### Finding the right share of Cu replaced by Co for a target bulk modulus of Cu (fcc)

For Cu (fcc), which share of Cu replaced by Co brings the bulk modulus to 197 GPa, give or take 3 GPa? We find out by running MEAM in LAMMPS. Keep in mind that the runs are limited to 0, 25, 50, 75 and 100 %.

Starting at 75 %, we obtain 177 GPa. Too low so far. A second run at 25 %, to learn the direction, gives 152 GPa. That step went the wrong way, so we try 100 %, on the other side. It gives 195 GPa. That meets the target, so we stop after three runs.

The following table gathers the runs discussed above and keeps the order in which they were run.

```
share replaced (%)	bulk modulus (GPa)
75	177
25	152
100	195
```